For Lu2O3 (P-3m1), I searched for the biaxial strain in the (0001) plane that sets its band gap to 3.892 eV, within 0.004 eV, using PBE in FLEUR. I used crystal structures that had already been relaxed with PBEsol. The settings available to me were limited to -1.5, -0.75, 0, +0.75 and +1.5 %.

The first calculation, at +1.5 %, comes out at 3.880 eV. Because I had started at an extreme setting and fallen short, there was only one direction left to go. I moved to 0 % and obtained 3.913 eV.

A straight line through the last two runs reaches the target at about +0.95 %. The nearest setting available is +0.75 %, and it gives 3.894 eV. This is within the tolerance, so the search is over.